### Finding a target formation energy within crystals that contain indium

Among 13 crystals that contain indium, we look for a formation energy of −0.275 eV/atom, allowing a tolerance of 0.050 eV/atom. The formation energy is computed with PBE in the unnamed plane-wave code, one candidate at a time.

Values of the mean nearest-neighbour distance are already available for all candidates from earlier calculations and are summarized in the following table.

| candidate | structure | mean nearest-neighbour distance (Å) |
|---|---|---|
| AlGaIn2As4 | P3m1 | 2.55 |
| AlInAsP | Pmm2 | 2.48 |
| Sc2Al2GaInN6 | Cm | 1.97 |
| In4Ni6AgPd | Pmm2 | 2.57 |
| GaIn3O6 | R3 | 2.07 |
| In3CuAu2PdSn | Pm | 2.76 |
| In8Ni3Ag | P422 | 2.74 |
| In4SbAs2P | Aem2 | 2.67 |
| AlGaIn2Sb4 | P3m1 | 2.76 |
| Sc2Ga2InN5 | Cm | 2.13 |
| GaInSbN | P222_1 | 2.30 |
| La4Mg3InAg8 | Pm-3m | 3.13 |
| YSc2Al2InN6 | P1 | 1.99 |

In crystals that contain indium, as earlier results show, those with a larger mean nearest-neighbour distance mostly also have a higher formation energy. The search is directed accordingly. The search begins with AlInAsP. Its formation energy is −0.383 eV/atom. The value falls short of the target, so we turn to a larger mean nearest-neighbour distance and calculate In4Ni6AgPd (2.57 Å), which yields −0.017 eV/atom. From the last two results, a linear estimate suggests a mean nearest-neighbour distance of about 2.51 Å. We therefore calculate AlGaIn2As4, whose mean nearest-neighbour distance of 2.55 Å is the closest left, and obtain −0.293 eV/atom. With this result, the crystal sought has been found, after three runs in total.